**Searching crystals that contain aluminium for a chosen band gap**

The task: find, among 8 crystals that contain aluminium, a crystal whose band gap equals 7.02 eV to within 0.20 eV. r2SCAN calculations in the unnamed plane-wave code handle one candidate at a time. We start from the volume per atom of the candidates, which earlier calculations provide and the following table shows.

| candidate | structure | volume per atom (Å³) |
|---|---|---|
| Al6Sb3As2P | Cm | 25.59 |
| AlInAsP | P3m1 | 24.24 |
| LiAlO2 | P4_12_12 | 10.39 |
| Al2O3 | R-3c | 8.50 |
| Al4CoNiRu2 | I4/mmm | 12.47 |
| ScAl3C3 | P6_3/mmc | 11.58 |
| GaAlSb2 | P3m1 | 29.15 |
| Lu2ScAlO6 | C2/m | 11.06 |

Among crystals that contain aluminium, a larger volume per atom mostly goes with a smaller band gap, according to earlier results. This guides our choice of candidates.

We start with Al4CoNiRu2, which gives 0.00 eV.

That is too low, so we take a crystal with a smaller volume per atom: LiAlO2, with 10.39 Å³. It gives 5.50 eV.

Too low, so we turn to a smaller volume per atom and pick Al2O3 (8.50 Å³). The result is 7.14 eV.

This meets the target 7.02 eV, so this crystal is the one we look for. The search ends after three runs.